The biaxial strain in the (110) plane at which Mg2ZnCdO4 (P4/mmm) attains a specified minimum direct gap

At which biaxial strain in the (110) plane does the minimum direct gap of Mg2ZnCdO4 (P4/mmm) reach 2.39 eV, within 0.01 eV? This is determined here through PBE+D3 calculations in GPAW. The structures used here are those obtained from an earlier relaxation with PBEsol. Results can be obtained at -2, -1, 0, +1 and +2 %. Intermediate or additional settings are not available.

Starting at 0 %, the value obtained is 2.34 eV. A second run is needed to find the direction, the first value being too low. It is made at +1 % and gives 2.18 eV. The previous step having gone the wrong way, the run at -2 %, on the opposite side, follows. It returns 2.39 eV. The target is thereby reached within the tolerance, which ends the search after a total of three runs.